### Matching a desired mean nearest-neighbour distance within crystals of three elements

A mean nearest-neighbour distance of 2.33 Å, within 0.02 Å, was sought among 10 crystals of three elements by calculating one candidate at a time with r2SCAN+D3(BJ)+SOC in the unnamed plane-wave code.

Each candidate's mean atomic mass, known beforehand, is shown below.

```
candidate  structure  mean atomic mass (u)
Ta5NbC3         P31m                 114.9
Hf2SeS3           Cm                  88.7
WMoS4          P-3m1                  68.0
TiMoN2         P-6m2                  43.0
LaZrN2          R-3m                  64.5
YZrN2           R-3m                  52.0
Cd4Se3S          R3m                  89.8
InAlSb2       Pmn2_1                  96.3
ScSiSe3        P-31m                  62.0
Ba2SrO3         Cmcm                  68.4
```

The selection was guided by earlier results for crystals of three elements, in which a higher mean atomic mass is mostly accompanied by a larger mean nearest-neighbour distance.

1. First, LaZrN2 was calculated, yielding a mean nearest-neighbour distance of 2.37 Å.
2. As the value exceeded the target, YZrN2, whose mean atomic mass is lower at 52.0 u, was calculated next and gave 2.32 Å.

The result matches the target of 2.33 Å, and the search among the crystals was ended.